# Screening crystals that contain silicon for a given mean nearest-neighbour distance

Among 14 crystals that contain silicon, which one has a mean nearest-neighbour distance of 1.921 Å, within 0.030 Å? MS2 calculations in VASP 6.6.1 are run for one candidate at a time.

For every candidate, the mean atomic mass is already known. It is listed below.

| candidate | structure | mean atomic mass (u) |
|---|---|---|
| TiSi | CsCl type | 37.98 |
| SiGe | wurtzite | 50.36 |
| SnSiO4 | P6_3mc | 35.13 |
| Si3N4 | P6_3/m | 20.04 |
| Si4GeSn2C5 | Pm | 40.20 |
| Hf2SiPbO8 | P2 | 60.02 |
| MnSi | CsCl type | 41.51 |
| Ti2TaRuSi4 | Pmmm | 61.26 |
| PtSi | P4/nmm | 111.58 |
| CoNi2WSi8 | P2/m | 48.74 |
| Si3Sn3N8 | Pm | 39.46 |
| Zr4CoNi3Si4 | Pm | 59.35 |
| TiMo2Si2C5 | R3m | 35.60 |
| SiO2 | P3_121 | 20.03 |

The choice follows a trend seen in earlier results for crystals that contain silicon. There, a higher mean atomic mass mostly means a larger mean nearest-neighbour distance. Starting with TiSi gives a mean nearest-neighbour distance of 2.682 Å. Too high. Next is a crystal with a lower mean atomic mass, SiO2 at 20.03 u. Result: 1.612 Å. A linear estimate from the last two results gives a mean atomic mass of about 25.21 u. The nearest candidate left is Si3N4 (20.04 u). Result: 1.732 Å. That is too low. So the next candidate has a higher mean atomic mass: SnSiO4, with 35.13 u. It gives 1.658 Å. The rule of thumb fails for SnSiO4. Its result lies further from the target. Other things than the mean atomic mass matter too. Search continues. We need to go up, so we try TiMo2Si2C5, whose mean atomic mass of 35.60 u is higher. The calculation gives 1.937 Å. This is the one that was looked for, with the target of 1.921 Å met.